At which biaxial strain in its plane does the mean nearest-neighbour distance of Zr4Se7S (single layer) reach 2.655 Å, within 0.002 Å? This is answered here by calculations with PBE in the unnamed plane-wave code. The data set covers the settings -1.5, 0, +1.5 and +3 % and no others.

Run one is made at +3 %. It gives 2.690 Å. Because stretching a crystal usually moves its atoms apart, a result that is too high tells us which side to search on. The next run uses 0 % and gives 2.667 Å. The last two results, joined by a straight line, reach the target at about -1.6 %. Taking the nearest available setting, -1.5 %, gives 2.656 Å. This is close enough to 2.655 Å to stop, after three runs in total.